# Effect of strain along [001] under uniaxial stress on the maximum zone-centre phonon frequency without LO shift of SiC (zinc blende)

The question is at which strain along [001] under uniaxial stress the maximum zone-centre phonon frequency without LO shift of SiC (zinc blende) reaches 814.13 cm⁻¹, within 1.00 cm⁻¹. We answer it with LDA calculations in CP2K. For this question, the choice is limited to -2.4, -1.2, 0, +1.2 and +2.4 %, since those are the only settings at which runs are possible.

Starting at 0 %, we obtain 803.08 cm⁻¹. Since the value is too low and one run says nothing about direction, we add a run at -2.4 %, which yields 814.63 cm⁻¹. This falls inside the tolerance, so no further runs are needed. In total the search took two runs. Exactly 814.13 cm⁻¹ corresponds, by interpolation between the runs, to about -2.30 %.